Target: a lattice parameter c of 20.982 Å for AlInSbAs (R3m), within 0.010 Å. Calculations with SevenNet-l3i5+D3(BJ) in SevenNet search over share of As replaced by P. The search is limited to runs at 0, 25, 50, 75 and 100 %.

Starting at 0 % gives 21.160 Å. The first run used the extreme setting and gave a value that is too high, so only settings on one side remain. The next is 50 %, which gives 21.007 Å. Not far enough yet. Continuing to 75 % gives 20.951 Å. The search ends without a match. The target of 20.982 Å falls between the results for 50 % and 75 %, both outside tolerance. 50 % comes closest with 21.007 Å, and linear interpolation puts the target at about 61 %.

The table below lists each run in the order it was made.

| share replaced (%) | c (Å) |
|---|---|
| 0 | 21.160 |
| 50 | 21.007 |
| 75 | 20.951 |